The task is to find the biaxial strain in its plane at which Hf2Se3S (single layer) has an ionisation energy of 5.93 eV, to within 0.02 eV. The calculations use PBEsol in SIESTA. The structures used here had already been relaxed with another method, PBE. Only 0, +1.5, +3 and +6 % can be chosen as settings for a run.

The first run, at 0 %, gives 5.79 eV. The first run used a setting at one end of the range, and its value came out too low. That leaves only settings on one side, so the next run uses +3 %, which gives 6.04 eV. From the last two runs, a straight line suggests +1.7 %. We take the nearest available setting, +1.5 %, and obtain 5.93 eV. This matches the target of 5.93 eV within the tolerance, so the search stops after three runs.

For reference, all of these runs are collected here in the order they were carried out.

```
strain (%)  ionisation energy (eV)
0                             5.79
3                             6.04
1.5                           5.93
```